### Finding a crystal with a wanted minimum direct gap among crystals that contain nitrogen

In this example, the question is which of 14 crystals that contain nitrogen has a minimum direct gap of 1.559 eV, within 0.100 eV. We calculate the minimum direct gap for one candidate at a time, using RPBE in SIESTA 5.4.2. For the geometry, the structures were taken as relaxed earlier with PBEsol. The mean atomic mass of each candidate is already known, as listed in the table below.

```
candidate          mean atomic mass (u)
Y2Sc2InN5 (R3m)                    45.3
Al5GaN6 (P3m1)                     24.1
Sn3N4 (P6_3/m)                     58.9
ScGa3In2N6 (P3m1)                  47.3
HfSi4GeN8 (Pm)                     34.0
Sc2AlN3 (C2/c)                     26.5
Si2GeSn3N8 (Pm)                    42.6
Mo2Sn2N5F5 (Pm)                    42.5
Hf3Si2GeN8 (Pm)                    55.5
Ge3N4 (I-43d)                      39.1
Y2AlGa3N6 (P3m1)                   41.5
ZnSiN2 (R-3m)                      30.4
Sc2AlGa3N6 (P3m1)                  34.2
YSc2InN4 (I-4m2)                   43.7
```

Since earlier results for crystals that contain nitrogen show that a higher mean atomic mass mostly comes with a smaller minimum direct gap, the mean atomic mass gives us a hint about where to look.

The first candidate is Al5GaN6, and its minimum direct gap comes out as 3.687 eV. The value lies above the target. A crystal with a higher mean atomic mass is therefore next: Y2Sc2InN5, whose mean atomic mass is 45.3 u. It gives 1.242 eV. A straight line through the last two results puts the target at a mean atomic mass of about 42.6 u. Among the crystals left, Si2GeSn3N8 comes nearest (42.6 u), and it gives 1.451 eV. Next, we draw a straight line through the last two results. It meets the target near a mean atomic mass of 41.2 u, so we take Y2AlGa3N6, the closest remaining candidate at 41.5 u, and get 1.552 eV. This is the crystal we were looking for, so the search is finished.